Finding a target effective hole mass among crystals that contain cadmium

The question was which of 15 crystals that contain cadmium had an effective hole mass of 0.59 mₑ, within 0.09 mₑ. It was answered by PBE calculations in FLEUR, one candidate after another. The crystal structures had been relaxed with PBEsol before these calculations.

The band gap of each candidate was known from earlier calculations and is listed below.

| candidate | structure | band gap (eV) |
|---|---|---|
| MgCdHgTe3 | P3m1 | 0.38 |
| CaZn2CdO4 | Amm2 | 0.91 |
| CdPb3Se3S | R3m | 0.43 |
| Mg2CdN2 | P-3m1 | 0.49 |
| CdPbF4 | P4/mmm | 3.01 |
| MgCdS2 | R3m | 1.97 |
| CdTe | zinc blende | 0.75 |
| CsCdCl3 | cubic perovskite | 1.84 |
| CdF2 | fluorite | 3.12 |
| Cd4SeS3 | P-43m | 0.97 |
| MgZn2CdSe2S2 | Cm | 1.69 |
| ZnCdSe2 | P3m1 | 0.78 |
| MgZn2CdSe2S2 | P2 | 1.63 |
| LiCdP | half-Heusler | 0.74 |
| BeCdF4 | Cmmm | 3.92 |

Candidates were chosen using a trend seen in earlier results for crystals that contain cadmium, where a larger band gap mostly came with a larger effective hole mass.

The first candidate was CdPb3Se3S, with an effective hole mass of 0.22 mₑ.

Being too low, this pointed to a crystal with a larger band gap. The choice was CaZn2CdO4, with 0.91 eV, and it gave 0.64 mₑ.

This crystal met the target of 0.59 mₑ and was therefore the one sought.